## Adjustment of the density of CaMgHN (I4_1md) by variation of the biaxial strain in the (100) plane

For CaMgHN (I4_1md), the biaxial strain in the (100) plane is to be found at which the density comes to 2.579 g/cm³, with a tolerance of 0.006 g/cm³. The runs are done with PBE+D3(BJ) in VASP 6.6.1. Runs may be carried out at -1.5, -0.75, 0, +0.75 and +1.5 %, and at no other settings.

The search is started at +0.75 %, where 2.507 g/cm³ results.

It is known that stretching a crystal usually lowers its density. With the current value too low, the search was therefore moved to 0 %, which gave 2.537 g/cm³.

The linear estimate from the last two runs is about -1.05 %. At -0.75 %, the closest setting available, 2.568 g/cm³ is obtained.

The value moved toward the target without reaching it. Going further, to -1.5 %, gives 2.599 g/cm³.

Since no setting lies between -1.5 % and -0.75 %, and neither of their results is within the tolerance of the target, the search stops here. The target of 2.579 g/cm³ is bracketed by the two results. The closest result is 2.568 g/cm³, at -0.75 %, and a straight-line estimate gives about -1.02 % for 2.579 g/cm³.